This section determines, by PET-MAD-S 1.6 calculations in UPET 0.3.1, the share of Ga replaced by Al that brings the mean nearest-neighbour distance of Ga5InN6 (Pm) to 1.9247 Å with a tolerance of 0.0030 Å. The available runs are restricted to 0, 40, 60, 80 and 100 %.

A first calculation at 80 % returns 1.9103 Å. The value is too low. With only one point there is no indication of direction, so a second run follows at 60 %, giving 1.9183 Å. A straight line through the last two runs reaches the target at about 44 %. The nearest available setting is 40 %, which gives 1.9249 Å. The search therefore stops at 40 %, where the value of 1.9249 Å meets the target of 1.9247 Å. In all, three runs were needed.